### The band gap of crystals of space group Cm: looking for a match

Here, 15 crystals of space group Cm are candidates for a band gap of 3.697 eV, with a tolerance of 0.100 eV. Their band gaps are calculated singly with revPBE, run in SIESTA 5.4.2, until one fits. The crystal structures used here had previously been relaxed with PBEsol. The candidates are listed below together with their mean atomic mass, which is known beforehand.

| candidate | mean atomic mass (u) |
|---|---|
| Ta5SbAs3 | 139.03 |
| Ta5Sb3As | 149.44 |
| Sc2AlN3 | 26.49 |
| YSc2AlN4 | 32.73 |
| In3Ag5S4 | 84.34 |
| Y2Sc2AlN5 | 36.47 |
| Al2SiGeO7 | 24.24 |
| Ni2SbAs | 78.52 |
| W2SiGe3 | 102.28 |
| In2Sn2Se5 | 95.77 |
| ScAl4InN6 | 29.31 |
| Al2GaIn3As3P3 | 65.49 |
| Al2GaP3 | 36.10 |
| Sn4Se3S5 | 72.67 |
| NbMoN2 | 54.22 |

Among crystals of space group Cm, previous calculations indicate that a higher mean atomic mass usually goes with a smaller band gap. This trend informs which candidate to examine next.

1. The first candidate is Ta5Sb3As, whose band gap comes out as 0.000 eV.
2. The last result lies below the target, which points to a crystal with a lower mean atomic mass. Sc2AlN3, at 26.49 u, produces 1.379 eV.
3. Since the value is too low, the next candidate should have a lower mean atomic mass. Al2SiGeO7, with 24.24 u, gives 3.691 eV.

The result identifies this crystal as the one sought, which concludes the search.